**Picking one of the crystals of space group Imm2 by its Debye temperature**

There are 13 crystals of space group Imm2 to choose from. The target is a Debye temperature of 258 K, with a tolerance of 30 K. The candidates are calculated one after another with GFN1-xTB in tblite 0.8.0. We begin with known values. The following table gives the mean nearest-neighbour distance of each candidate from earlier calculations.

| candidate | mean nearest-neighbour distance (Å) |
|---|---|
| In5As3P2 | 2.5946 |
| Si2Ge3Sn | 2.4777 |
| Ge9Pb | 2.5171 |
| Al2InP3 | 2.4143 |
| B3P2N | 1.7316 |
| B7As2P3N2 | 1.8734 |
| Ga2In3P5 | 2.4700 |
| Ga2InP3 | 2.4393 |
| Al2InAsP2 | 2.4261 |
| SiC | 1.8165 |
| B5As2N3 | 1.6554 |
| B5SbAs2P2 | 2.0296 |
| Ge7Sn3 | 2.4944 |

Among crystals of space group Imm2, a larger mean nearest-neighbour distance mostly goes with a lower Debye temperature. This is known from earlier results. It helps us choose the next candidate.

The first crystal to be calculated is SiC. It gives 880 K. Since the value is too high, the search moves to a larger mean nearest-neighbour distance. The next candidate is Ga2In3P5, with 2.4700 Å. It gives 311 K. The last two results define a straight line. On this line, the target lies at a mean nearest-neighbour distance of about 2.5309 Å. The next candidate is Ge9Pb, with 2.5171 Å. It gives 258 K. The target of 258 K is met within the tolerance. The search over crystals took three runs.